### Matching a wanted minimum direct gap within crystals that contain arsenic

Which of 11 crystals that contain arsenic has a minimum direct gap of 0.452 eV, within 0.080 eV? We answer this one candidate at a time. Each calculation uses rSCAN in GPAW.

The formation energies below are taken from earlier calculations, one per candidate.

| candidate | structure | formation energy (eV/atom) |
|---|---|---|
| AlAs | zinc blende | -0.65 |
| Ga5InAs6 | P3m1 | -0.43 |
| In2AsP | R3m | -0.38 |
| Al4AsP3 | I-42m | -0.74 |
| Al3As2P | Cmc2_1 | -0.68 |
| AgAsO3 | R3m | -0.58 |
| Ga4As3P | Amm2 | -0.47 |
| Al2AsP | Cm | -0.71 |
| Al4AsP3 | Amm2 | -0.74 |
| Al2AsP | R3m | -0.70 |
| AlAs | wurtzite | -0.64 |

Earlier results for crystals that contain arsenic show a pattern. Those with a higher formation energy mostly have a smaller minimum direct gap. This guides the choice.

First candidate: Al2AsP (Cm), with a minimum direct gap of 2.073 eV. The value is too high. We choose Ga4As3P, whose formation energy is higher, at -0.47 eV/atom. It returns 1.176 eV. This is too high. So a crystal with a higher formation energy comes next. That is In2AsP, with a formation energy of -0.38 eV/atom. It gives 0.462 eV. This crystal meets the target of 0.452 eV. The search stops here.